I want to know at which biaxial strain in the (110) plane the strain normal to the plane of Na3CuO3 (P4_2/mnm) comes to 0.87 %, within 0.09 %. To find out, I run SevenNet-0 calculations in SevenNet 0.13.0. The settings at which I am able to carry out runs are -1.5, -0.75, +0.75 and +1.5 %.

I begin at −0.75 %, which gives 0.45 %.

My result is too low at this point. Since a crystal that is stretched in a plane usually gets thinner across it, the next setting should be −1.5 %. It gives 0.93 %.

That is close enough to the target of 0.87 %, and I stop after two runs.